This search goes through 11 crystals of space group R3m until one reaches a transverse speed of sound of 2.730 km/s within 0.070 km/s. Calculations use PET-MAD-S 1.6 in UPET 0.3.1, one candidate at a time. Earlier calculations give the following values of mean nearest-neighbour distance for the candidates.

| candidate | mean nearest-neighbour distance (Å) |
|---|---|
| Zn4HgS5 | 2.35 |
| GaCuTe2 | 2.57 |
| GeSnTeSe | 2.83 |
| In2AsP | 2.58 |
| Al5As4P | 2.43 |
| B4As2PN | 1.86 |
| Mg2Cd2Te3Se | 2.73 |
| Ti2Pt2SiGe | 2.54 |
| ZrTaNb2N4 | 2.20 |
| GeSn6Pb9 | 2.87 |
| Al5Sb2As2P | 2.48 |

In earlier results for crystals of space group R3m, the transverse speed of sound is mostly lower where the mean nearest-neighbour distance is larger. The search relies on this within these crystals.

1. The first candidate is GeSn6Pb9, with a transverse speed of sound of 1.399 km/s.
2. Too low. The next candidate, Al5As4P, has a smaller mean nearest-neighbour distance of 2.43 Å and gives 3.450 km/s.
3. The last two results, on a straight line, reach the target at a mean nearest-neighbour distance of about 2.58 Å. We take In2AsP (2.58 Å), the nearest remaining, and get 2.264 km/s.
4. A linear estimate from the last two results points to a mean nearest-neighbour distance near 2.52 Å. The closest remaining candidate is Ti2Pt2SiGe, at 2.54 Å, with a result of 2.694 km/s.

It is the crystal that was looked for, found after four runs.